# Search for the biaxial strain in the (100) plane at which HfTaC2 (P-4m2) reaches a given volume per atom

At which biaxial strain in the (100) plane does the volume per atom of HfTaC2 (P-4m2) reach 15.08 Å³, within 0.03 Å³? Calculations with vdW-DF in SIESTA answer this. The available settings are -2, -1, 0, +1 and +2 %. Runs at other settings are not possible.

At 0 %, the first calculation gives 15.33 Å³.

The value is too high, and stretching a crystal usually gives it more volume. The next setting is therefore −1 %, with a result of 15.17 Å³.

From a straight line through the last two results, the target lies near −1.6 %. At −2 %, the closest available setting, the result is 15.03 Å³.

Between −2 % and −1 %, two neighbouring settings, the result passes 15.08 Å³ without either run falling within the tolerance. The best available setting is −2 %, with 15.03 Å³, and a linear estimate puts the target at about −1.6 %.